Finding the share of Hf replaced by Ti that gives Zr3Hf3N4 (Cm) its wanted lattice parameter b

The aim is to find the share of Hf replaced by Ti at which Zr3Hf3N4 (Cm) attains a lattice parameter b of 3.24 Å, to within 0.01 Å. Calculations with PET-OMat-S in UPET 0.3.1 provide the answer. Only the settings 0, 33.3, 66.7 and 100 % enter the calculations, so the answer must come from among them.

A first run at 66.7 % returns 3.18 Å. We need a second point to find the direction, as the result is too low. At 100 %, the calculation yields 3.12 Å.

The two most recent runs define a straight line that meets the target at about 33 %. The run at 33.3 %, the nearest available setting, gives 3.22 Å. The direction is right, but the step falls short. At 0 %, further along, we obtain 3.24 Å. This meets the target of 3.24 Å within the tolerance, so no further runs are needed.

The next table sets out each of these runs in the order in which they were performed.

| share replaced (%) | b (Å) |
|---|---|
| 66.7 | 3.18 |
| 100 | 3.12 |
| 33.3 | 3.22 |
| 0 | 3.24 |